Which biaxial strain in the (001) plane puts the in-plane stress of HfSnO4 (Cmmm) at 1.7 GPa, within 0.4 GPa? Calculations with PBEsol in ABINIT settle it. Runs are only available at -1, -0.5, +0.5 and +1 %.

I started at +1 % and got 3.4 GPa. Since more stretching needs more tensile stress and the value so far is too high, -0.5 % is the next setting to try. It gives -1.8 GPa.

Drawing a straight line through the last two results gives about +0.51 %. At +0.5 %, the closest setting, the result is 1.7 GPa. That is within the tolerance, so the search stops here.